**Search of crystals of space group C2/m for a given minimum direct gap**

SCAN calculations in VASP 6.6.1, one candidate at a time, seek a minimum direct gap of 1.650 eV (within 0.100 eV) among 15 crystals of space group C2/m. Structures had been relaxed with PBEsol before these calculations. Known mean atomic mass of the candidates:

| candidate | mean atomic mass (u) |
|---|---|
| GaInO3 | 46.5 |
| NaAgO2 | 40.7 |
| Pb2SeS | 131.4 |
| Sc3InN4 | 38.2 |
| ScAlN2 | 25.0 |
| Sc5InN6 | 35.3 |
| HfSi3O8 | 32.6 |
| AlIn2Cu3O6 | 45.3 |
| Sb4N3F3 | 58.6 |
| BiS2 | 91.0 |
| HfTi3O8 | 37.5 |
| Y2Si2O7 | 31.5 |
| Y2ScAlN4 | 38.2 |
| Pb4TeSeS2 | 137.4 |
| Y5InN6 | 53.6 |

The choice is guided by earlier results for crystals of space group C2/m: where the mean atomic mass is higher, the minimum direct gap is mostly smaller.

1. HfTi3O8 comes first and gives 2.371 eV.
2. This is too high, so a crystal with a higher mean atomic mass comes next: Sb4N3F3, with 58.6 u. It gives 0.415 eV.
3. A straight line through the last two results puts the target at a mean atomic mass of about 45.3 u. Of those left, AlIn2Cu3O6 comes nearest (45.3 u) and gives 1.669 eV.

With the result inside the tolerance of the target, this crystal is the one sought. The search took three runs.